## Which of the silver-doped crystals has the desired substitution energy

Among 13 silver-doped crystals, the task is to identify a crystal whose substitution energy equals 2.9 eV within 0.1 eV. Each candidate in turn is calculated with PET-OMat-S in UPET 0.3.1.

Earlier calculations give the distance to the site's neighbours for each candidate, as shown in the following table.

```
candidate  crystal structure                                                              defect  mean distance to neighbours (Å)
MgGePb2N4                I-4                                          Ag-doped, cell of 32 atoms                            2.262
In2FeS4               spinel                                          Ag-doped, cell of 28 atoms                            2.516
CuPt7                  Fm-3m                                          Ag-doped, cell of 32 atoms                            2.835
Mg4GaBi                 R-3m                                          Ag-doped, cell of 24 atoms                            3.073
TaPd3                 I4/mmm                                          Ag-doped, cell of 36 atoms                            2.824
Li                       bcc                                          Ag-doped, cell of 54 atoms                            2.809
HfTiC                   Cmmm                                          Ag-doped, cell of 24 atoms                            2.260
Cu                       fcc                                          Ag-doped, cell of 27 atoms                            2.614
Al3CuPt                 P3m1  Ag-doped, +2% biaxial strain in the (0001) plane, cell of 45 atoms                            2.741
MgZnTe2                  R3m                                          Ag-doped, cell of 32 atoms                            2.784
SrCu2Sb2                Cmme                                          Ag-doped, cell of 30 atoms                            2.841
PdSi                    Pnma                                          Ag-doped, cell of 32 atoms                            2.732
Mg3ZnO4                Pm-3m                                          Ag-doped, cell of 32 atoms                            2.269
```

Earlier results for silver-doped crystals indicate that a larger distance to the site's neighbours mostly goes together with a lower substitution energy. The choice of candidates was based on this.

The search begins with Ag-doped Mg4GaBi, for which the calculation gives 0.1 eV. The value falls short of the target, and the search therefore moves to a smaller distance to the site's neighbours. For Ag-doped In2FeS4, with a distance to the site's neighbours of 2.516 Å, the result is 0.0 eV. Against the rule of thumb, Ag-doped In2FeS4 lies further from the target than the previous candidate. Evidently the distance to the site's neighbours is not all that counts, and further candidates are considered. With the result too low, Ag-doped HfTiC is chosen next for its smaller distance to the site's neighbours of 2.260 Å. It gives 2.8 eV. This crystal is therefore the one that was sought, found after three runs.